### Search among crystals that contain calcium for a given band gap

Among 11 crystals that contain calcium, one is sought whose band gap lies within 0.2 eV of 2.7 eV. The band gap is obtained candidate by candidate from MS2 calculations in GPAW. The calculations start from structures relaxed beforehand with PBEsol.

Each candidate's mean atomic mass, known beforehand, is given in the table below.

```
candidate           mean atomic mass (u)
CaAgAs (P-62m)                     74.29
CaZnAsI (Pmm2)                     76.82
CaCdAsI (Pmm2)                     88.58
Ca2AlSbO6 (Fm-3m)                  32.49
CaGeBP (P4/nmm)                    38.62
Ca2TiSnO6 (P4/mmm)                 34.27
CaAs2O6 (P-31m)                    31.77
CaCl2 (Pnnm)                       36.99
CaCu2Si2 (I4/mmm)                  44.67
CaPd2P2 (I4/mmm)                   62.97
CaZr2SnO6 (P4/mmm)                 43.72
```

Within crystals that contain calcium, earlier work shows that a smaller band gap is mostly found together with a higher mean atomic mass, and candidates are chosen accordingly.

Starting with CaAs2O6, one obtains 4.0 eV. With the result above the target, CaCu2Si2 follows, having a mean atomic mass of 44.67 u, which is higher. Its result is 0.0 eV. A straight line through the last two results puts the target at a mean atomic mass of about 35.96 u. Of the candidates left, CaCl2 comes nearest (36.99 u), and it gives 6.0 eV. Drawing a straight line through the two latest results gives a mean atomic mass of roughly 41.21 u. CaZr2SnO6, with 43.72 u, is nearest among those remaining and returns 2.8 eV. With the target of 2.7 eV met within the tolerance, the search ends here, after four runs, with this crystal.